Using PBE+D4 in VASP 6.6.1, we seek the share of In replaced by Ga for which the volume per atom of In2AsP (P-4m2) comes to 22.602 Å³, allowing a tolerance of 0.300 Å³. Runs were possible at 0, 25, 50, 75 and 100 % and at no other settings, which limits the question to these points.

Starting at 50 %, the calculation returns 23.979 Å³. This is too high, and a single run does not show which way to go, so a second run is made at 25 %. It gives 25.455 Å³. Following a linear estimate of about 73 % from the last two runs, we take the closest available setting, 75 %, which gives 22.633 Å³. The result falls within the tolerance, which ends the search after three runs.